Shear modulus of InP (zinc blende) as a function of share of In replaced by Ga

Sought here is the share of In replaced by Ga at which InP (zinc blende) attains a shear modulus of 56 GPa, within 1 GPa, as calculated with LDA in CP2K 2026.2. For this search, the permitted settings are 0, 25, 50, 75 and 100 % and no others.

A first run at 25 % results in 38 GPa. One run leaves the direction open, and the value is too low. The second run, at 75 %, gives 49 GPa.

The last step went the right way but not far enough, so the next run is at 100 %, further on. It gives 56 GPa. This lies within the tolerance, and the search ends here.

All runs described above are listed below in the order in which they were made.

<table>
<tr><th>share replaced (%)</th><th>shear modulus (GPa)</th></tr>
<tr><td>25</td><td>38</td></tr>
<tr><td>75</td><td>49</td></tr>
<tr><td>100</td><td>56</td></tr>
</table>